At which strain along [11-20] under uniaxial stress does Mo2TeSeS2 (P3m1) attain a minimum direct gap of 0.861 eV, within 0.005 eV? rev-vdW-DF2 calculations in VASP address this. Runs are available at -1, -0.5, +0.5 and +1 % and at no intermediate values.

We start at -1 % and obtain 0.949 eV. Starting from the outermost setting produced a result that was too high. This leaves one side of the range, and -0.5 % is tried next, giving 0.928 eV.

A straight line through the last two runs reaches the target near +1.10 %. The nearest available setting, +1 %, gives 0.858 eV. Since this matches the target of 0.861 eV within the tolerance, no further runs are needed.